Density of states near the Fermi level across crystals of space group P4/mmm that contain copper: search for a target value

Goal: a density of states near the Fermi level of 0.383 states/eV per atom (tolerance 0.020 states/eV per atom) among 10 crystals of space group P4/mmm that contain copper. Method: r2SCAN in GPAW 26.7.0, one candidate per run. The crystal structures were relaxed beforehand with PBE. Below, each candidate is shown with its mean atomic mass, known in advance.

```
candidate  mean atomic mass (u)
MnCd2Cu                   85.83
Cu2PbPN                   75.85
Ta2Cu                    141.82
Al2CoCu                   44.11
LiScCu2O4                 30.37
CaCuO2                    33.91
Al5Ni3Cu2                 43.81
InCuTe2                  108.39
Al2CuIr                   77.43
ZnNiCu2                   62.79
```

Earlier results for crystals of space group P4/mmm that contain copper show that those with a higher mean atomic mass mostly have a higher density of states near the Fermi level. I use this to guide the choice. My first calculation was for Ta2Cu. It gave 0.603 states/eV per atom. The result is above the target. Next came MnCd2Cu, with a lower mean atomic mass of 85.83 u, which gave 0.381 states/eV per atom. This crystal is the one I was looking for.